## Dependence of the density of ZnCdSe2 (R3m) on biaxial strain in the (0001) plane

The question is at which biaxial strain in the (0001) plane the density of ZnCdSe2 (R3m) reaches 5.634 g/cm³, within 0.010 g/cm³. Calculations with Stillinger-Weber in LAMMPS answer it. Calculations are available only at -1, 0, +1 and +2 %, so the answer must be chosen from these settings.

A first calculation at +1 % yields 5.488 g/cm³. The value so far is too low. Since stretching a crystal usually lowers its density, the next run uses 0 %, which gives 5.558 g/cm³. A linear estimate places the target at about −1.1 %. At −1 %, the nearest available setting, the result is 5.630 g/cm³. This agrees with the target of 5.634 g/cm³ within the tolerance, so the search ends after three runs.